For HC4NCl (P-1), the pressure giving a density of 2.21 g/cm³ (within 0.02 g/cm³) is determined by r2SCAN+D3(BJ) calculations in the unnamed plane-wave code. Results can be obtained for 0, 2, 4 and 6 GPa, but not for intermediate or other settings.

At 0 GPa, the first run yields 1.87 g/cm³. Because pressure raises the density, a value that is too low points to the next setting, 2 GPa. It gives 2.09 g/cm³. The last two runs, joined by a straight line, point to about 3.1 GPa. The nearest setting, 4 GPa, gives 2.22 g/cm³. This is within tolerance of the target, 2.21 g/cm³, and the search ends after three runs.